# Matching the mean nearest-neighbour distance of SiS2 (P2_1/c) to a target value through the pressure

Calculations with rVV10 in the unnamed code are used to find the pressure at which SiS2 (P2_1/c) has a mean nearest-neighbour distance of 2.139 Å, to within 0.001 Å. No settings other than 0, 2, 4 and 8 GPa were considered in the runs.

The first calculation, at 0 GPa, results in 2.155 Å.

It is known that pressure usually brings the atoms closer together. As the current value is too high, 4 GPa is run next and gives 2.139 Å. The target is thus met within the tolerance after two runs.